Calculations with PBEsol in Quantum ESPRESSO are used to locate the share of N replaced by P at which the lattice parameter b of TaNb3N4 (Pmm2) reaches 6.2050 Å to within 0.0900 Å. Runs are limited to 0, 25, 75 and 100 %, and no intermediate settings are available.

A first calculation is made at 75 % and gives 6.4180 Å.

Because this is above the target and one run cannot show the trend, a second run at 0 % is needed. It yields 5.7192 Å.

As the target lies between what was found at 0 % and at 75 %, the search continues at 25 %, which gives 5.9588 Å.

The target of 6.2050 Å falls between the results obtained for 25 % and 75 %, two adjacent settings, and both miss it by more than the tolerance. The search therefore ends with 75 % as the closest setting, at 6.4180 Å. A straight line through the two results reaches the target near 52 %.